# The share of Ag replaced by Al at which Ag (fcc) reaches a given density

At which share of Ag replaced by Al does the density of Ag (fcc) reach 4.868 g/cm³, within 0.400 g/cm³? Calculations with PBE in VASP answer this. Only a discrete set of settings can be examined here, namely 0, 25, 50, 75 and 100 %.

A first calculation at 0 % yields 10.043 g/cm³. The first run used a setting at one end of the available range, and its value came out too high. Only the settings on one side of it therefore remain, and the next is 25 %, which gives 8.500 g/cm³. A straight line through the last two runs reaches the target at about 84 %. The nearest setting available is 75 %, which gives 4.624 g/cm³. This is close enough to the target, and no further run is needed.